Searching crystals of space group P-3m1 for a given effective hole mass

Here the search is over 11 crystals of space group P-3m1 for an effective hole mass of 2.8 mₑ, allowing 0.1 mₑ. The calculations are done one at a time with PBEsol in Quantum ESPRESSO 7.5. Earlier calculations give the minimum direct gap for every candidate, listed below.

```
candidate   minimum direct gap (eV)
SiGe                            0.6
SrCa2N2                         1.8
Nb2SnO6                         1.3
NaAgCl2                         1.5
BaMg2Bi2                        0.5
Li2ZrN2                         2.4
MgZn2P2                         1.3
Zr2CN4                          2.2
K2Al2Sb2O7                      3.6
Sc2Al3InN6                      1.9
Li2SnO2                         1.1
```

Among crystals of space group P-3m1, the earlier results show a trend: a larger minimum direct gap mostly comes with a larger effective hole mass. This tells us where to look.

For the first calculation I took Li2SnO2. The result is 0.9 mₑ.

The value is below the target. A crystal with a larger minimum direct gap is needed, so I took Li2ZrN2 (minimum direct gap of 2.4 eV), and it gives 0.5 mₑ.

For Li2ZrN2 the result moved away from the target, which shows that the minimum direct gap alone is not a reliable guide. Since the result is too low, I moved to a crystal with a larger minimum direct gap, namely K2Al2Sb2O7 (3.6 eV), which gives 2.8 mₑ.

This crystal matches the target within tolerance, which ends the search.